At which pressure does the volume per atom of ZrZn2 (cubic Laves) come to 16.0 Å³, within 0.1 Å³? This was determined from MACE-MPA-0 calculations in MACE. Only the settings 0, 2.5, 5 and 7.5 GPa are accessible in the present set of runs.

A first calculation at 0 GPa results in 16.7 Å³.

At this stage the result was too high. It is known that pressure lowers the volume per atom, so 5 GPa was chosen next, giving 16.0 Å³.

With 16.0 Å³ at 5 GPa, the search ends after two runs.